Search over biaxial strain in the (001) plane for a target volume per atom of TaNi3Si3Ge (Pm)

Calculations (revTPSS, VASP 6.6.1) are used to find at which biaxial strain in the (001) plane the volume per atom of TaNi3Si3Ge (Pm) equals 13.25 Å³, to within 0.01 Å³. No settings other than -0.75, 0, +0.75 and +1.5 % can be run.

Run 1, at 0 %: 13.06 Å³.

Because stretching a crystal usually gives it more volume, and the value obtained so far is too low, the search was moved to +1.5 %. This run gave 13.25 Å³.

The result lies within the tolerance of the target, so the search was ended after two runs.